The question is which share of In replaced by Al brings the volume per atom of In4AsP3 (Amm2) to 21.214 Å³, within 0.300 Å³. Runs with MACE-MPA-0 in MACE 0.3.16 are used to find it. Runs could be carried out at 0, 25, 50, 75 and 100 % and at no other setting.

A first calculation is made at 25 %. It yields 25.641 Å³. The result lies above the target. To find the direction, a second run follows at 75 %, giving 22.645 Å³. A linear estimate puts the target at roughly 99 %. The nearest setting, 100 %, gives 21.269 Å³. The target was 21.214 Å³, and this result lies within the tolerance. The search therefore ends.

The table that follows records each run in the sequence in which it was performed.

```
share replaced (%)  volume per atom (Å³)
25                                25.641
75                                22.645
100                               21.269
```